At which biaxial strain in the (001) plane does the strain normal to the plane of In2Ag (I4/mcm) reach -0.32 %, within 0.07 %? PBEsol calculations in the unnamed code answer this. Calculations are available only at the following settings: -1, -0.5, +0.5 and +1 %.

The search begins at -1 %, with a result of 0.69 %. Because a crystal that is stretched in a plane usually gets thinner across it and the value so far is too high, -0.5 % is the setting to try next. It gives 0.35 %.

A straight line through the last two runs reaches the target at about +0.49 %. The nearest available setting, +0.5 %, gives -0.37 %. This is within the tolerance, which ends the search after three runs.